The question for ZrS2 (CdI2 type) is at which biaxial strain in the (0001) plane its maximum zone-centre phonon frequency without LO shift reaches 327.92 cm⁻¹, within 0.60 cm⁻¹. I am answering it with PBE+D3(BJ) calculations in VASP 6.6.1. I can only run calculations at the following settings: -1.5, -1, -0.5 and 0 %.

My first calculation was at 0 %. The result is 324.26 cm⁻¹. First run: extreme setting, value too low. Remaining settings lie on one side. Run at -1 % gives 332.08 cm⁻¹. From a straight line through the two most recent points, the target should be near -0.47 %. Running at -0.5 %, the closest available setting, gives 328.21 cm⁻¹. That is close enough to the target of 327.92 cm⁻¹, and the search ends here.